Among 12 crystals of space group Cmmm that contain fluorine, one with a band gap of 2.966 eV, within 0.200 eV, is sought. The band gap is calculated for one candidate after another with r2SCAN in VASP. The geometries were taken from an earlier relaxation with PBEsol. Each candidate is listed below with its mean atomic mass, known in advance.

```
candidate	mean atomic mass (u)
CaHgF4	53
NaMnF4	26
Li2YTe2F	63
CaZnF4	30
K2YTe2F	74
YSc2F9	29
Mg3CdF8	28
NbNF	42
YAg2Te2F	96
Sc2BiF9	39
MnNiF4	32
KAl2TlF8	37
```

For crystals of space group Cmmm that contain fluorine, a higher mean atomic mass has mostly been found together with a smaller band gap. The next candidate is chosen on this basis.

1. A band gap of 7.117 eV is obtained for the first candidate, YSc2F9.
2. As the value is too high, Li2YTe2F is calculated next, its mean atomic mass being higher at 63 u. The result is 0.775 eV.
3. With a straight line through the last two results, the target is placed at a mean atomic mass of about 51 u. Of the candidates left, CaHgF4 is nearest, at 53 u, and the result is 3.078 eV.

The target value of 2.966 eV is reached with this crystal, after three runs in total.